Finding the share of Ge replaced by C that gives Si5Ge6Sn (Pm) a chosen mean nearest-neighbour distance

For Si5Ge6Sn (Pm), the question is which share of Ge replaced by C brings the mean nearest-neighbour distance to 2.00 Å within 0.01 Å. Calculations with PBE in GPAW were used to find out. It should be said that runs could only be carried out at 0, 16.7, 66.7, 83.3 and 100 %, and no intermediate settings were considered.

At 0 %, the first calculation gives 2.44 Å.

The first run used the setting at one end of the available range, and the value it gave was too high. This meant that only the settings on one side of it were left to try, so the next run used 66.7 %, which gave 2.00 Å. This is close enough to 2.00 Å to meet the tolerance, and so the search ended.